Finding the pressure that gives SrO (rock salt) a target maximum zone-centre phonon frequency without LO shift

We want the maximum zone-centre phonon frequency without LO shift of SrO (rock salt) to come to 300.97 cm⁻¹, give or take 5.00 cm⁻¹, and we look for the pressure that does this. Each run is a SevenNet-0+D3(BJ) calculation in SevenNet. Our choice is restricted to 0, 5, 10 and 20 GPa, because these are the only settings at which a run can be done.

We start at 0 GPa and obtain 211.76 cm⁻¹. The first run used a setting at one end of the range, and its value came out too low. That leaves only settings on one side, so the next run uses 10 GPa, which gives 261.88 cm⁻¹. A linear estimate from the last two runs puts the target near 17.8 GPa. We run at 20 GPa, the closest available setting, and get 303.31 cm⁻¹. That is within the tolerance, and the search ends here.